I looked for a work function of 4.430 eV, within 0.060 eV, among 11 films that contain titanium. Each candidate was calculated in turn, using PBEsol in VASP 6.6.1.

From earlier calculations, the candidates have the following mean nearest-neighbour distances.

```
candidate         crystal structure                    film  mean nearest-neighbour distance (Å)
Ti2AlMo(110)                Heusler                  11.1 Å                                2.662
TiN(001)                  rock salt                   8.4 Å                                2.036
Ti3TaAl6Ni2(100)               P2/m                  13.5 Å                                2.545
HfTi2(100)                        –  7 Å, Ti at the surface                                2.782
TiCo2MoSi2(010)              Pmc2_1                  20.6 Å                                2.345
TiVCN(110)                   P4/mmm                   6.2 Å                                2.018
ZrTiN2(11-20)                 P-6m2                   6.1 Å                                2.035
TiWSi4(010)                    Amm2                   5.0 Å                                2.532
TiNiSi2(100)                   Pmmn                   7.7 Å                                2.332
Ti2CN(110)                   P4/mmm                  10.6 Å                                2.058
Ti4CN3(110)                  P4/mmm                   8.5 Å                                2.033
```

Earlier results for films that contain titanium show that those with a larger mean nearest-neighbour distance mostly have a larger work function. I used that to pick the next candidate.

The first run was for TiN(001). It gave a work function of 2.828 eV. The result was below the target. So I went to a larger mean nearest-neighbour distance and chose Ti2AlMo(110) (2.662 Å). That gave 4.463 eV. This one fits, so I stopped here.